### A step-by-step screen of crystals that contain nickel for a wanted Debye temperature

The task is to pick out, from 16 crystals that contain nickel, one that has a Debye temperature of 424.0 K within 9.0 K. We calculate the Debye temperature for a single candidate at a time with SevenNet-l3i5, run in SevenNet.

Earlier calculations have already provided the mean nearest-neighbour distance for every candidate, as shown in the table below.

| candidate | structure | mean nearest-neighbour distance (Å) |
|---|---|---|
| Ni3RuSi4 | Pm | 2.32 |
| Fe3NiB4 | Imm2 | 1.95 |
| MnFe2Ni2Pd | Cm | 2.44 |
| NiIr | P4/mmm | 2.60 |
| CoNi2RuB4 | Pm | 1.97 |
| TiCoNiSi6 | Imm2 | 2.37 |
| VNi3N | Pm-3m | 2.02 |
| Sr2NiCuAs2 | P-6m2 | 2.70 |
| NiAs3 | Im-3 | 2.39 |
| Fe2CoNi2 | P4/m | 2.47 |
| ZnNiB | Pmn2_1 | 2.09 |
| CoNiCuIr | P3m1 | 2.48 |
| CoNi4Ru3 | P2/m | 2.53 |
| RbNiF3 | cubic perovskite | 2.24 |
| YNiSb | half-Heusler | 2.75 |
| CoNi2Rh | C2/m | 2.49 |

To choose among the candidates, we rely on earlier results for crystals that contain nickel. In those, a larger mean nearest-neighbour distance has mostly been accompanied by a lower Debye temperature.

1. The first candidate is CoNi2Rh, and the calculation gives a Debye temperature of 464.2 K.
2. Since the result is too high, the next candidate should have a larger mean nearest-neighbour distance. NiIr, at 2.60 Å, gives 354.9 K.
3. From a linear estimate based on the last two results, the target lies at a mean nearest-neighbour distance of about 2.53 Å. Among those left, CoNi4Ru3 is nearest (2.53 Å) and gives 416.9 K.

At 416.9 K, CoNi4Ru3 meets the target, and we reached it after three runs.